We search among 15 crystals of space group P4/mmm for one with a maximum zone-centre phonon frequency without LO shift of 266 cm⁻¹ within 20 cm⁻¹, computing one candidate after the other with MACE-MPA-0 in MACE.

The table below lists the mean nearest-neighbour distance for each candidate, taken from earlier calculations.

| candidate | mean nearest-neighbour distance (Å) |
|---|---|
| MnCo2Ni2W5 | 2.56 |
| Ni3IrSi8 | 2.37 |
| Ba2MnNiO6 | 2.14 |
| Li6S2ICl | 2.52 |
| Al2CuRu3 | 2.59 |
| Sr3ZrTi2O9 | 2.14 |
| Al4CuRu | 2.53 |
| Co2PdIrSi8 | 2.35 |
| KScZr2O6 | 2.21 |
| Zn2SO | 2.33 |
| RbHf2InO6 | 2.17 |
| Mn2Ni9Pt | 2.53 |
| MnNi6Pd | 2.53 |
| Ti4Pd3Ir | 2.72 |
| Pr2MgSnO6 | 2.13 |

To choose candidates, we use a trend from earlier results: among crystals of space group P4/mmm, a larger mean nearest-neighbour distance mostly comes with a lower maximum zone-centre phonon frequency without LO shift. First we compute Co2PdIrSi8 and find a maximum zone-centre phonon frequency without LO shift of 348 cm⁻¹. Since the value is too high, we choose Ni3IrSi8, with a larger mean nearest-neighbour distance of 2.37 Å, and obtain 338 cm⁻¹. Too high, so we turn to a larger mean nearest-neighbour distance and pick Al4CuRu (2.53 Å). The result is 368 cm⁻¹. Al4CuRu goes against the rule of thumb and moves away from the target. The mean nearest-neighbour distance alone does not decide, and we go on. Since the value is too high, we choose Al2CuRu3, with a larger mean nearest-neighbour distance of 2.59 Å, and obtain 297 cm⁻¹. That is too high, so we take a crystal with a larger mean nearest-neighbour distance: Ti4Pd3Ir, with 2.72 Å. It gives 255 cm⁻¹. With this the target 266 cm⁻¹ is reached, and this crystal is our answer. The search uses five runs.